At what biaxial strain in the (100) plane is the volume per atom of MoB (Cmcm) equal to 10.44 Å³, within 0.01 Å³? We settle this with PET-MAD-S 1.6 calculations in UPET. In this set of calculations, runs are possible at -0.5, 0, +0.5 and +1 % and nowhere in between.

A first run at 0 % comes out at 10.31 Å³.

So far the result is too low. We know that stretching a crystal usually gives it more volume. That points us to +0.5 %, and this run gives 10.38 Å³.

A linear estimate from the last two points puts the target near +0.93 %, so we run at +1 %, the closest setting, and get 10.44 Å³.

That meets the target, so we stop after three runs.